Among 12 crystals that contain aluminium, we seek a minimum direct gap of 3.08 eV, allowing a deviation of 0.10 eV. Calculations with vdW-DF-cx in SIESTA proceed one candidate at a time.

The starting point is the mean nearest-neighbour distance of each candidate, which earlier calculations supply as follows.

```
candidate           mean nearest-neighbour distance (Å)
Al2InSbAs2 (P3m1)                                2.5359
Al3SbAs2 (P3m1)                                  2.5136
Al3B5N8 (Pmm2)                                   1.5349
Al3CuP2Te2 (P-4m2)                               2.4723
AlIn2N3 (P-3m1)                                  2.2191
GaAlAs2 (Cm)                                     2.4779
GaAl3N4 (P3m1)                                   1.9129
LiAlSe2 (R3m)                                    2.3812
AlInO3 (R-3c)                                    1.9541
AlF3 (ReO3 type)                                 1.8175
AlInCu2SeS3 (P1)                                 2.3346
InAlSb2 (P-4m2)                                  2.7355
```

The choice of the next candidate follows a trend seen in earlier results for crystals that contain aluminium: a larger mean nearest-neighbour distance mostly comes with a smaller minimum direct gap. The first candidate is Al3SbAs2, and its minimum direct gap comes out as 0.73 eV. The value lies below the target. We therefore choose AlIn2N3, with a smaller mean nearest-neighbour distance of 2.2191 Å, and obtain 1.02 eV. Since the result falls short of the target, the next candidate has a smaller mean nearest-neighbour distance. We take GaAl3N4 (1.9129 Å) and find 3.29 eV. Drawing a straight line through the two latest results, we expect the target at a mean nearest-neighbour distance of roughly 1.9412 Å. AlInO3, with 1.9541 Å, lies nearest among the rest. It yields 2.00 eV. This search does not reach its target of 3.08 eV. After four runs, the results and the guiding rule confine the mean nearest-neighbour distance of the wanted crystal to values between 1.9129 Å and 1.9541 Å, a range that no untried candidate occupies. The value nearest to it is 3.29 eV, obtained for GaAl3N4.